The task is to locate the pressure for which the mean nearest-neighbour distance of Si3Ge4Sn (Amm2) equals 2.4333 Å, with a tolerance of 0.0020 Å. All runs use GFN1-xTB in tblite 0.8.0. Runs can be carried out at 0, 1, 2, 3 and 4 GPa, and at no other settings.

At 1 GPa, the initial calculation yields 2.4594 Å. Given that pressure usually brings the atoms closer together, and that the present value is too high, the setting 2 GPa follows. Its result is 2.4501 Å. A linear estimate based on the last two results gives about 3.8 GPa. At 4 GPa, the nearest available setting, the value is 2.4332 Å. That value is acceptable, and the search is complete.

In order of execution, the runs are summarized in the table below.

| pressure (GPa) | mean nearest-neighbour distance (Å) |
|---|---|
| 1 | 2.4594 |
| 2 | 2.4501 |
| 4 | 2.4332 |